Search over pressure for a chosen density of VCo2MoSi2 (P-4m2)

The aim was to find the pressure at which the density of VCo2MoSi2 (P-4m2) reached 6.51 g/cm³, within 0.01 g/cm³. This was determined by calculations with PBE in VASP. The available settings were limited to 0, 1.5, 3, 4.5 and 6 GPa, and no runs were made at other values.

A first calculation at 0 GPa yielded 6.47 g/cm³. It was known that pressure raises the density. As the value was too low, 3 GPa was chosen next, and it gave 6.56 g/cm³. A straight line through the last two runs reached the target at about 1.3 GPa. The nearest available setting, 1.5 GPa, gave 6.51 g/cm³. This met the tolerance, and the search stopped after three runs.